The target is a mean nearest-neighbour distance of 2.3858 Å for NaBr2F (P4/mmm), within 0.0010 Å. The setting to vary is the pressure. Each run uses LDA in GPAW. The search is limited to the settings 0, 0.5, 1 and 1.5 GPa.

A run at 0 GPa comes first. It returns 2.3924 Å.

The value so far is too high. We know that pressure usually brings the atoms closer together. The next setting is therefore 1 GPa. It gives 2.3785 Å.

A linear estimate puts the target at about 0.47 GPa. The closest setting we can use is 0.5 GPa. This yields 2.3854 Å.

The target of 2.3858 Å is met within the tolerance. The search stops here.